Which pressure gives Ca3Zn4As4 (Immm) a volume per atom of 20.837 Å³, within 0.200 Å³? Runs with MACE-MPA-0 in MACE 0.3.16 settle this. Calculations can only be run at the following settings: 0, 2.5, 5 and 10 GPa.

At 0 GPa the result is 21.199 Å³.

At present the value is too high. It is known that pressure lowers the volume per atom, so the search moves to 2.5 GPa. This gives 20.374 Å³. The search ends without a match. Settings 0 GPa and 2.5 GPa sit next to each other and bracket 20.837 Å³, but both miss the tolerance. Of the two, 0 GPa comes closest with 21.199 Å³. Interpolating linearly gives an estimate of about 1.1 GPa for the target.